At what biaxial strain in the (0001) plane does Y2C (R-3m) have a volume per atom of 23.00 Å³, within 0.08 Å³? PBE runs in Quantum ESPRESSO 7.5 are used to find out. At 0, +1.5, +3 and +4.5 % a run is possible, and at no other setting.

At +1.5 %, the first result is 23.57 Å³. Because stretching a crystal usually gives it more volume, a value that is too high calls for a move toward 0 %. There the result is 23.02 Å³. Here the search ends, since the result is within the tolerance.